The task is to find, among 9 crystals that contain molybdenum, a crystal with a mean nearest-neighbour distance of 2.7391 Å, to within 0.0300 Å. Each candidate is calculated separately with MACE-MPA-0 in MACE 0.3.16.

The following table gives the known mean atomic mass for each candidate.

```
candidate        structure  mean atomic mass (u)
W2Mo2Si7Ge              Pm                    69
Li3GaMo2As2O14         P-1                    30
Pt3Mo               I4/mmm                   170
NbW2Mo2               Fmm2                   130
PdMo3           Cu3Au type                    99
HfMo                  Cmmm                   137
TaMoC2               P-3m1                    75
Cr3MoN2               Imm2                    47
TiMoN2              P4/mmm                    43
```

The search is guided by earlier results for crystals that contain molybdenum: where the mean atomic mass is higher, the mean nearest-neighbour distance is mostly larger too.

1. For Li3GaMo2As2O14, the first candidate, the calculation gives 1.8144 Å.
2. Since the value is below the target, the next choice is NbW2Mo2, whose mean atomic mass is higher at 130 u. The result is 2.7339 Å.

NbW2Mo2 reaches 2.7339 Å, close enough to 2.7391 Å, after two runs.